At which strain along [100] under uniaxial stress does the volume per atom of GeSnO4 (Cmmm) come to 11.153 Å³, to within 0.006 Å³? Calculations with AM05 in SIESTA are used to find out. Settings other than 0, +0.5, +1 and +1.5 % cannot be run.

At 0 %, the calculated value is 11.116 Å³.
The current result is too low. Since stretching a crystal usually gives it more volume, the next run uses +1 %, on the side this indicates. It gives 11.197 Å³.
A linear estimate from the last two points puts the target near +0.46 %. The run at +0.5 %, the closest available setting, gives 11.155 Å³.
This is within the tolerance, and the search ends.